Goal: a volume per atom of 27.676 Å³ (tolerance 0.007 Å³) for SiGeSn2 (Pmm2), by adjusting the strain along [001] under uniaxial stress. Method: GFN1-xTB in tblite 0.8.0. The available settings are limited to -1, -0.5, 0, +0.5 and +1 %, and I have no runs at any other value.

At 0 %, the first result was 27.625 Å³. The last value was too low. Because stretching a crystal usually gives it more volume, I chose +0.5 % for the next run, and it gave 27.659 Å³. I continued in the same direction to +1 %, since the previous step had not gone far enough. It gave 27.694 Å³. I found no setting that gives 27.676 Å³ within the tolerance. The settings +0.5 % and +1 % are adjacent, and their results lie on either side of the target without reaching it. Of the two, +0.5 % comes closest with 27.659 Å³. Interpolating linearly, the target would be reached at about +0.74 %.

The following table gives each run I performed, in the order in which it was done.

```
strain (%),volume per atom (Å³)
0,27.625
0.5,27.659
1,27.694
```